Among 10 crystals of space group R3, we search for one with a minimum optical phonon frequency of 174.6 cm⁻¹ within 5.0 cm⁻¹, calculating each candidate separately with PET-OMat-S in UPET 0.3.1.

Here are the candidates together with their bulk modulus, taken from earlier calculations.

| candidate | bulk modulus (GPa) |
|---|---|
| TiNiBi2Te6 | 43.3 |
| Ru4SiPb3 | 112.9 |
| Cr2InBiO6 | 152.5 |
| Ru4Ge3Pb | 151.1 |
| YCr2BiO6 | 147.7 |
| Sc2FeNiO6 | 151.7 |
| Li2TaPO6 | 173.3 |
| VIn3O6 | 160.1 |
| Si3Sn3N8 | 171.1 |
| Co3PdPt3 | 171.2 |

Earlier results for crystals of space group R3 show that those with a higher bulk modulus mostly have a higher minimum optical phonon frequency. This guides the choice of the next candidate.

1. The first candidate is Si3Sn3N8, whose minimum optical phonon frequency comes out as 113.0 cm⁻¹.
2. To bring the value up, the next candidate has a higher bulk modulus: Li2TaPO6 (173.3 GPa). It returns 171.3 cm⁻¹.

This is the crystal we were looking for, so the search ends.